This brief looks for the share of Ga replaced by In at which AlGa3As2P2 (Pm) has a mean nearest-neighbour distance of 2.4079 Å, to within 0.0050 Å. The calculations use rev-vdW-DF2 and are run with CP2K. For reference, the available settings are 0, 33.3, 66.7 and 100 %, and no others.

At 66.7 %, the first calculation yields 2.4653 Å. With the value too high and only one point so far, we add a run at 100 %, which gives 2.5057 Å. A linear estimate based on the two most recent runs points to about 19 %. Running at the nearest setting, 33.3 %, gives 2.4453 Å.

That was a step in the right direction, though too short. At 0 %, further along, the result is 2.4078 Å. With this, the target of 2.4079 Å is reached within the tolerance, and no further runs are needed. By interpolation, the value would equal 2.4079 Å at about 0.1 %.